The aim of this part of the work was to locate the biaxial strain in the (001) plane for which the volume per atom of WSiO5 (Pm) equals 14.430 Å³ within a tolerance of 0.020 Å³. The calculations were carried out with MACE-MPA-0 in MACE 0.3.16. Since runs are possible only at 0, +0.5, +1 and +1.5 %, the answer is restricted to these values.

The first calculation, at +1 %, gives 14.317 Å³.

It is known that stretching a crystal usually gives it more volume. As the current result was too low, this pointed to +1.5 % as the next setting, and the run there gave 14.429 Å³. This value lies within the tolerance, so the search was complete after two runs.